**Exercise: setting the density of TiNbO4 (P-4m2) by changing the pressure**

We want to know at which pressure the density of TiNbO4 (P-4m2) comes to 5.736 g/cm³, allowing 0.009 g/cm³ either way. PBEsol calculations in VASP will tell us. The available runs cover 0, 1.5, 3 and 6 GPa, and no other settings.

Our first run is at 0 GPa. The result is 5.638 g/cm³. We move to 1.5 GPa, since the value so far is too low and pressure raises the density. This run gives 5.687 g/cm³. A straight line through the last two runs reaches the target at about 3.0 GPa. The nearest available setting is 3 GPa, which gives 5.734 g/cm³. This lies within the tolerance of the target, so no further runs are needed.

The table below lists all the runs described above, in the order in which they were made.

```
pressure (GPa)	density (g/cm³)
0	5.638
1.5	5.687
3	5.734
```